### Matching a required mean nearest-neighbour distance within a set of crystals of four elements

The task is to find which of 15 crystals of four elements has a mean nearest-neighbour distance of 2.0222 Å, within 0.0400 Å. The mean nearest-neighbour distance is calculated for one candidate at a time with PET-OMat-S in UPET 0.3.1. For all candidates, the mean atomic mass is known beforehand:

| candidate | structure | mean atomic mass (u) |
|---|---|---|
| BaNiCuAs2 | I-4m2 | 81.9 |
| Ga4InSb3P2 | R3m | 82.1 |
| CsK2GaCl6 | Fm-3m | 49.4 |
| TmFe2SiGe | I4mm | 76.3 |
| Cd6Te4SeS | Cm | 108.0 |
| MgCd2MoO6 | I4/m | 44.1 |
| HfCoPtSi2 | Cmme | 97.7 |
| TaSi2BiO8 | I-4m2 | 47.8 |
| Li2NbAsO6 | R-3 | 27.8 |
| InBAsP | Pmm2 | 57.9 |
| AlGaAuP3 | P3m1 | 64.4 |
| BaSn2PbO6 | Fm-3m | 67.8 |
| V4WMoO16 | C2 | 33.6 |
| AlGaCu2O4 | C2/m | 36.0 |
| AlGa3InP5 | R3m | 50.6 |

In crystals of four elements, the mean nearest-neighbour distance is mostly larger when the mean atomic mass is higher, as earlier results show. The search uses this trend to pick candidates. First calculated is InBAsP. Its mean nearest-neighbour distance comes out as 2.2014 Å. To lower the result, the search moves to a lower mean atomic mass, choosing MgCd2MoO6 (44.1 u). Its result is 2.0195 Å. That is within the tolerance, which ends the search with this crystal.